Calculations with rVV10 (VASP) were run on one candidate after the other to find which of 9 crystals of space group Cm has a minimum direct gap of 1.253 eV, with a tolerance of 0.030 eV. Prior to computing the properties, each structure was relaxed with PBE+D3(BJ).

Each candidate's mean atomic mass, known before the search, is shown below.

<table>
<tr><th>candidate</th><th>mean atomic mass (u)</th></tr>
<tr><td>CdSn5O6</td><td>67</td></tr>
<tr><td>W2MoS6</td><td>73</td></tr>
<tr><td>W4Te3Se5</td><td>126</td></tr>
<tr><td>WMoSe2S2</td><td>84</td></tr>
<tr><td>Mo2SeS3</td><td>61</td></tr>
<tr><td>Hf3SeS5</td><td>86</td></tr>
<tr><td>W2MoSe2S4</td><td>83</td></tr>
<tr><td>Hf2SeS3</td><td>89</td></tr>
<tr><td>AlCuI3Br</td><td>92</td></tr>
</table>

For crystals of space group Cm, earlier results indicate that the minimum direct gap is mostly smaller where the mean atomic mass is higher. This relation was used to choose candidates.

1. For Hf2SeS3, the first candidate, the result is 0.711 eV.
2. Below target. Next is Mo2SeS3, chosen for its lower mean atomic mass (61 u), with the result 1.406 eV.
3. A straight line through the last two results puts the target at a mean atomic mass of about 67 u. Of the remaining candidates, CdSn5O6 comes nearest (67 u) and gives 1.237 eV.

This crystal is therefore the one sought, and the search ends here.